Which of 9 crystals that contain cadmium has a Fermi velocity of 5.52 ×10⁵ m/s, to within 0.20 ×10⁵ m/s? Each candidate is calculated in turn with PBE in Quantum ESPRESSO 7.5. Structural relaxation was carried out separately, with PBEsol, before these values were calculated.

The table below gives the known mean atomic mass of every candidate.

| candidate | structure | mean atomic mass (u) |
|---|---|---|
| CdPtPb | half-Heusler | 171.56 |
| ZnCdTe2 | P4/mmm | 108.25 |
| CdCoO2 | P-4m2 | 50.84 |
| HgCdTe2 | P4/mmm | 142.05 |
| CdPbSbP | R3m | 118.09 |
| CdTe | rock salt | 120.00 |
| ZnCd2Pt | P4/mmm | 121.32 |
| CdHg | WC type | 156.50 |
| ZnCdTeSe | R3m | 96.09 |

The choice is guided by earlier results for crystals that contain cadmium: in these, the Fermi velocity is mostly higher where the mean atomic mass is higher.

The first calculation, for CdHg, gives a Fermi velocity of 12.13 ×10⁵ m/s.

The value is above the target. The next candidate has a lower mean atomic mass: ZnCdTe2, at 108.25 u, which gives 5.42 ×10⁵ m/s.

This crystal is therefore the one that was looked for, and no further candidates need checking.